### A target mean nearest-neighbour distance among crystals that contain magnesium

This record follows a search through 9 crystals that contain magnesium for a mean nearest-neighbour distance of 2.49 Å, within 0.02 Å. Each candidate is calculated in turn with LDA, using SIESTA. Before the search, we already know the mean atomic mass of each candidate, as listed below.

| candidate | structure | mean atomic mass (u) |
|---|---|---|
| MgCd2Se3 | P3m1 | 81 |
| Mg5HgTe3S3 | P3m1 | 67 |
| Mg4Se3S | P-6m2 | 46 |
| MgO | Pm-3n | 20 |
| MgCdSeS | P3m1 | 62 |
| MgGeN2 | P3m1 | 31 |
| Mg2Zn3CdTe2Se4 | Cm | 77 |
| MgZnTe2 | P3m1 | 86 |
| MgCdSe2 | P-4m2 | 74 |

Among crystals that contain magnesium, a higher mean atomic mass has mostly gone with a larger mean nearest-neighbour distance in earlier results. We use this to pick the next candidate.

Starting with MgGeN2, we obtain 1.88 Å. The value lies below the target. The next candidate, MgCd2Se3, has a higher mean atomic mass of 81 u and yields 2.57 Å. The last two results, joined by a straight line, suggest a mean atomic mass of about 75 u. Among those left, MgCdSe2 (74 u) is closest. The result is 2.57 Å. Since the result exceeds the target, the next choice is MgCdSeS, whose mean atomic mass of 62 u is lower. It yields 2.49 Å. This crystal is the one the search was for. It took four runs to find it.